Search over pressure for MnWSb2 (P-3m1): the density should come to 10.3 g/cm³ within 0.1 g/cm³. Calculations: PBE, GPAW. Runs are limited to 0, 1.5, 3, 4.5 and 6 GPa.

Run 1 at 0 GPa yields 9.6 g/cm³. Current value: too low. It is known that pressure raises the density. This points to 3 GPa as the next setting, and it gives 10.1 g/cm³.

The last two points put the target near 4.2 GPa on a straight line. Run at 4.5 GPa, the nearest available, gives 10.3 g/cm³. This meets the target within the tolerance, and no further runs are needed.